Among 13 crystals that contain mercury, a crystal with an elastic constant C12 of 32.15 GPa, within 3.00 GPa, is sought. The candidates are calculated individually with SevenNet-0 in SevenNet 0.13.0.

Previous calculations give the following volumes per atom for the candidates.

| candidate | structure | volume per atom (Å³) |
|---|---|---|
| Cd4HgO5 | I4/m | 14.0 |
| Be3HgSe2S2 | P3m1 | 18.8 |
| MnHgO3 | cubic perovskite | 11.3 |
| Zn2HgTe2Se | P3m1 | 29.8 |
| TaHgO3 | cubic perovskite | 13.1 |
| Hg3TeSeS | P3m1 | 31.5 |
| Zn3CdHgS5 | R3m | 22.7 |
| Mg5HgO6 | P-6m2 | 12.7 |
| Mg2Hg3SeS4 | R3m | 26.2 |
| CaHgSO | P6_3mc | 20.5 |
| Ca2Hg3Si | R-3m | 24.3 |
| Hg2SnF6 | P-31m | 17.6 |
| Hg6TeSe5 | P3m1 | 31.9 |

The selection is guided by a trend seen in earlier results for crystals that contain mercury: those with a larger volume per atom tend to have a lower elastic constant C12.

The search starts with Mg2Hg3SeS4, and the result is 42.79 GPa. The last value being too high, Zn2HgTe2Se follows, with a larger volume per atom of 29.8 Å³. It returns 30.60 GPa. With this result inside the tolerance, the crystal is identified and the search stops.